Runs with PBEsol in Quantum ESPRESSO 7.5 are used to find the biaxial strain in the (001) plane at which Cs2IBrO6 (Cm) reaches a minimum direct gap of 2.826 eV. A deviation of up to 0.010 eV is accepted. Calculations can be done for -3, -2, -1 and 0 % and for no other setting.

At 0 %, the first run yields 3.079 eV. The first run at an extreme setting gave a value that was too high. This leaves settings on one side only. We therefore try -2 %. The result is 2.932 eV.

A straight line through the last two runs reaches the target at about -3.4 %. The nearest available setting is -3 %. It gives 2.826 eV. This is close enough to the target of 2.826 eV. The search is complete.